Finding the biaxial strain in the (100) plane that gives WSnO5 (Pm) a set volume per atom

The aim is to find the biaxial strain in the (100) plane that gives WSnO5 (Pm) a volume per atom of 14.25 Å³, to within 0.03 Å³. We run calculations with PBE in GPAW to find it. Only the following settings are possible for the runs: -0.8, 0, +0.8 and +1.6 %.

At +1.6 %, the first run gives 14.32 Å³.

It is known that stretching a crystal usually gives it more volume. The current value is too high, so the next setting was 0 %. This run gave 13.99 Å³.

Since the target is between the values at 0 % and +1.6 %, we run at +0.8 %. This gives 14.16 Å³.

The search ends without a match. The target is 14.25 Å³. The results for +0.8 % and +1.6 % lie on either side of it, but neither is close enough. The best is +1.6 %, which gave 14.32 Å³. Linear interpolation puts the target at about +1.25 %.